Adjusting biaxial strain in the (001) plane to obtain a given volume per atom for CuBSe2 (I-42d)

Using UPET with PET-MAD-S 1.6+D3(BJ), I determine at which biaxial strain in the (001) plane the volume per atom of CuBSe2 (I-42d) is 15.955 Å³, to within 0.030 Å³. The set of settings I can compute is fixed to -4.5, -3, -1.5 and 0 %, and no other setting can be checked.

Run 1 is at 0 %. It gives 16.631 Å³. The last run left the value too high. Given that stretching a crystal usually gives it more volume, the next setting should be −3 %. With it I get 16.183 Å³.

Drawing a straight line through the last two runs puts the target at roughly −4.5 %. I take −4.5 %, the nearest available, and get 15.949 Å³. The run at −4.5 %, with 15.949 Å³, meets the target of 15.955 Å³. The search is finished after three runs.